**Share of Te replaced by S and the mean nearest-neighbour distance of GeSnTeSe (Amm2)**

For GeSnTeSe (Amm2), the question was at which share of Te replaced by S its mean nearest-neighbour distance would equal 2.6902 Å, within 0.0040 Å. It was answered with PET-OMAD-S calculations run in UPET. No runs were possible at settings other than 0, 33.3, 66.7 and 100 %.

The starting point was 100 %, where the value came out as 2.6797 Å. Because the first run had already used an extreme setting and its value was too low, the search could only move in one direction. The next run used 33.3 %, which gave 2.7256 Å. The target lay between the results at 33.3 % and 100 %, so the next run was at 66.7 %, between them. It gave 2.7017 Å. The search closed with no setting inside the tolerance. The results for 66.7 % and 100 %, two neighbouring settings, lay on either side of 2.6902 Å. Of these, 100 % was closer, giving 2.6797 Å. A linear estimate put the target at roughly 84 %.